Which share of Cd replaced by Hg gives CdTe (zinc blende) a lattice parameter a of 6.429 Å, within 0.002 Å? Runs with LDA in GPAW 26.7.0 settle it. Runs can be done only at 0, 25, 50, 75 and 100 %.

The run at 75 % comes first and returns 6.420 Å. The result is below the target, and the direction to move is not yet known. A run at 100 % gives 6.430 Å. That meets the target 6.429 Å within the tolerance. Search complete after two runs.